To find which of 11 crystals that contain tin has a Young's modulus of 66 GPa within 5 GPa, calculations with SevenNet-l3i5 in SevenNet were carried out candidate by candidate.

For each candidate, the mean nearest-neighbour distance is known from previous calculations and is shown in the table below.

```
candidate             mean nearest-neighbour distance (Å)
W3Ge2SnO15 (Cm)                                    1.8949
Co2NiCuSn4 (C2/m)                                  2.5526
Ge3Sn3N8 (P-6)                                     1.9147
SiGe2Sn3N8 (Pm)                                    1.9010
BaSrTiSnO6 (Pmm2)                                  2.1336
CdSi2SnO6 (C2/c)                                   1.7694
SnS (rock salt)                                    2.9224
GeSnTeSe (R3m)                                     2.8628
Mg2GeSnS6 (R3)                                     2.4711
CdSnAs2 (R-3m)                                     2.8598
ZnSnAsP (I2_12_12_1)                               2.4680
```

The selection was guided by earlier results for crystals that contain tin, in which a larger mean nearest-neighbour distance is mostly accompanied by a lower Young's modulus.

1. The calculation for BaSrTiSnO6, taken first, gave 203 GPa.
2. A crystal with a larger mean nearest-neighbour distance was needed after this high value, and SnS, at 2.9224 Å, was calculated, giving 59 GPa.
3. A straight line through the last two results places the target at a mean nearest-neighbour distance of about 2.8841 Å. Of the remaining candidates, GeSnTeSe comes nearest (2.8628 Å), and it gave 38 GPa.
4. The calculation for GeSnTeSe contradicted the rule of thumb by moving away from the target. Other factors besides the mean nearest-neighbour distance are therefore involved, and the search was continued. As the value fell short of the target, Co2NiCuSn4, whose mean nearest-neighbour distance is smaller at 2.5526 Å, was calculated next and gave 56 GPa.
5. According to a linear estimate, a mean nearest-neighbour distance of about 2.3803 Å is required. The nearest candidate left is ZnSnAsP, at 2.4680 Å, which gave 65 GPa.

With this, the sought crystal was found after five runs in total.